## Adjusting thickness of a film with (110) faces to obtain a given ionisation energy for ZnTe (zinc blende)

This section determines the thickness of a film with (110) faces at which ZnTe (zinc blende) attains an ionisation energy of 5.21 eV, within 0.01 eV, using PBEsol calculations carried out in GPAW 26.7.0. For the structures themselves, a prior relaxation with PBE was used. Calculations are available at 4.4, 8.7, 13.1 and 17.5 Å and at no other settings.

The search opens with a run at 8.7 Å, which gives 5.28 eV.
Too high as it stands, the result leaves open which direction to take, so a second calculation follows at 17.5 Å. It yields 5.21 eV.
That is close enough to the target of 5.21 eV, so no further run is needed.